**A search over the pressure for a target mean nearest-neighbour distance in ZrHf5N6 (P-6m2)**

The question here is at which pressure the mean nearest-neighbour distance of ZrHf5N6 (P-6m2) reaches 2.2144 Å, within 0.0020 Å. Calculations with AM05 in SIESTA answer it. One thing to be aware of is that the setting cannot be varied freely. Runs are possible at 0, 4, 8 and 16 GPa and at no other values.

I started at 0 GPa, which gives 2.2536 Å. The current result is too high, and pressure usually brings the atoms closer together. Putting those two together, the next setting to try was 4 GPa. It gave 2.2431 Å. Drawing a straight line through the last two results puts the target at roughly 14.9 GPa. The closest setting I could use is 16 GPa, and it gives 2.2150 Å. This result is within the tolerance, which ends the search.